One candidate at a time, PBE calculations in Quantum ESPRESSO 7.5 give the maximum atomic spin moment of 12 crystals that contain manganese, with the aim of reaching 2.34 μB within 0.07 μB.

The table below collects the mean nearest-neighbour distance of the candidates, as found in earlier calculations.

| candidate | structure | mean nearest-neighbour distance (Å) |
|---|---|---|
| MnCdS2 | R3m | 2.46 |
| MnCu2SnS4 | I-42m | 2.35 |
| MnNi3Pt3Ru | P4mm | 2.59 |
| Mn2TeS | C2/m | 2.63 |
| ScMnAu4 | C2/m | 2.82 |
| Mn9AgIr2N3 | P-3m1 | 2.12 |
| MnCdSe2 | R-3m | 2.76 |
| LaMnO3 | cubic perovskite | 2.11 |
| MnGe2 | I4/mcm | 2.55 |
| LiMnO2 | R3m | 2.06 |
| MnCoTeSe | P3m1 | 2.59 |
| MnNiO3 | R-3 | 1.94 |

Among crystals that contain manganese, a larger mean nearest-neighbour distance has mostly gone with a larger maximum atomic spin moment in earlier results, and the search uses this as a guide.

MnCdSe2 is calculated first. Its maximum atomic spin moment is 4.27 μB.

The result is too high. Turning to a smaller mean nearest-neighbour distance, the next candidate is LiMnO2 (2.06 Å), which gives 3.34 μB.

The result lies above the target. The next candidate therefore has a smaller mean nearest-neighbour distance: MnNiO3, at 1.94 Å, which gives 2.29 μB.

With this, the search has found the crystal it was looking for after three runs.